This search covers 13 crystals of space group Pm-3m. The aim is a volume per atom of 13.098 Å³, within 0.800 Å³, calculated with PBEsol in VASP 6.6.1, one crystal after another.

The mean atomic mass is already known for every candidate:

```
candidate  mean atomic mass (u)
Ca3PN                        33
GaFe3B                       50
Sc3PbC                       71
Zr3TiN4                      47
Cs3KBr4                      95
Sc3PbS4                      59
Mn3SnC                       59
SiPb3O                      133
Ba4SO3                       79
NaLi3F4                      15
In4CN3                       64
CaPb3F8                      68
Ca3PbTe4                    105
```

Within crystals of space group Pm-3m, earlier results show that a higher mean atomic mass mostly means a larger volume per atom. The search relies on this rule for these crystals only.

1. We begin the search at Mn3SnC, which yields 11.342 Å³.
2. The result lies below the target. Next is In4CN3, whose mean atomic mass is higher (64 u), and it yields 12.802 Å³.

That settles it. This crystal is the one sought, found after two runs.